The aim is to find, among 14 crystals that contain tin, a crystal whose mean nearest-neighbour distance is within 0.05 Å of 2.77 Å. Each candidate is calculated in turn with PBEsol in VASP 6.6.1.

The mean atomic mass of each candidate is already known:

```json
[
  {"candidate": "CaSnO3", "structure": "R3m", "mean atomic mass (u)": 41},
  {"candidate": "In4Ni3Sn", "structure": "P4mm", "mean atomic mass (u)": 94},
  {"candidate": "Al4SiSnO10", "structure": "Amm2", "mean atomic mass (u)": 26},
  {"candidate": "Sn5Te2S3", "structure": "R-3m", "mean atomic mass (u)": 94},
  {"candidate": "LaSn2BiO6", "structure": "R-3", "mean atomic mass (u)": 68},
  {"candidate": "In2Au3Sn", "structure": "C2/m", "mean atomic mass (u)": 157},
  {"candidate": "SiGe6Sn5", "structure": "P3m1", "mean atomic mass (u)": 88},
  {"candidate": "Si5Sn2Pb", "structure": "Cmm2", "mean atomic mass (u)": 73},
  {"candidate": "Sn2Pb2Se3S", "structure": "I4/mmm", "mean atomic mass (u)": 115},
  {"candidate": "Pt2SnPb7", "structure": "Cm", "mean atomic mass (u)": 196},
  {"candidate": "Zr2SnPb3O9", "structure": "Cmmm", "mean atomic mass (u)": 71},
  {"candidate": "TiSn3Se4S4", "structure": "C2/m", "mean atomic mass (u)": 71},
  {"candidate": "Sc3GeSn", "structure": "Pm-3m", "mean atomic mass (u)": 65},
  {"candidate": "Si2GeSnO8", "structure": "C2", "mean atomic mass (u)": 31}
]
```

Earlier results for crystals that contain tin show that those with a higher mean atomic mass mostly have a larger mean nearest-neighbour distance, which guides the choice.

1. We start with Sn2Pb2Se3S, whose mean nearest-neighbour distance comes out as 2.96 Å.
2. A lower mean atomic mass should lower the result, so In4Ni3Sn (94 u) is calculated next, giving 2.75 Å.

This result is within tolerance of the target, so this is the crystal sought.